I want to know at what share of Zn replaced by Cd the mean nearest-neighbour distance of MgZn2O3 (Cm) comes to 1.9732 Å, within 0.0050 Å, and I determine this from PBEsol calculations run in VASP 6.6.1. I can run the calculation at 0, 25, 50, 75 and 100 % and at no other setting.

Starting point: 50 %, with a result of 2.0061 Å.

The result lies above the target. To see which way the value moves, I made a second run at 0 %. It comes out at 1.9698 Å. That is within tolerance, so I stopped there.